Which of 13 crystals that contain vanadium has a volume per atom of 17.0 Å³, within 0.3 Å³? We calculate the volume per atom for one candidate at a time, using PBE in VASP.

Below is the known mean atomic mass for each candidate.

```
candidate            mean atomic mass (u)
Ta3VO10 (Amm2)                      53.84
Li2VMn3O8 (C2/m)                    25.54
HfV3N4 (P4/mmm)                     48.42
V5CN4 (I4/m)                        32.27
ZrTi2TaVN5 (Imm2)                   48.89
V3Cr2C (P4_132)                     44.80
V2In3Ir (P6_3/mmc)                 106.43
Er2Ti2V2Si5 (Ibam)                  61.14
V2Mn2Fe11Ge5 (R-3m)                 59.46
Mg2VMnO6 (P4/mmm)                   25.05
ZrHfVO6 (P3m1)                      46.29
NbVO4 (Cmmm)                        34.64
V3Ga (Pm-3n)                        55.64
```

I used a trend from earlier results for crystals that contain vanadium. In these, a higher mean atomic mass mostly comes with a larger volume per atom.

For ZrTi2TaVN5, the first candidate, we get 10.3 Å³. This is too low. So we pick a crystal with a higher mean atomic mass: V2In3Ir, with 106.43 u. It gives 19.5 Å³. This is too high. So we pick a crystal with a lower mean atomic mass: Er2Ti2V2Si5, with 61.14 u. It gives 16.7 Å³. That matches the target of 17.0 Å³ within the tolerance. The search ends with this crystal.